The candidates are 9 crystals of space group C2/m. The goal is a density of 6.23 g/cm³, within 0.10 g/cm³. We calculate the density of one candidate after another, with r2SCAN in the unnamed code.

The table below gives the known mean atomic mass of each candidate.

| candidate | mean atomic mass (u) |
|---|---|
| Cs2CuAgO2 | 78.2 |
| YScSi2O7 | 27.5 |
| Sn6Te5Se | 119.1 |
| SnO2 | 50.2 |
| TiAl | 37.4 |
| ZrO2 | 41.1 |
| KZr2BiO6 | 52.7 |
| Sn2Te5 | 125.1 |
| Al2PtRh | 88.0 |

The rule for crystals of space group C2/m is simple. A higher mean atomic mass mostly comes with a higher density. So mean atomic mass guides the search.

The first candidate is KZr2BiO6. Its density comes out as 4.78 g/cm³. This is too low, so we need a higher mean atomic mass. Cs2CuAgO2 has 78.2 u. Its result is 4.64 g/cm³. The result for Cs2CuAgO2 moved away from the target. This goes against the rule of thumb. So the mean atomic mass is not all that counts. The search goes on. Since the value is too low, we look for a higher mean atomic mass. Sn6Te5Se has 119.1 u. It gives 6.29 g/cm³. So this is the crystal we wanted. It meets 6.23 g/cm³.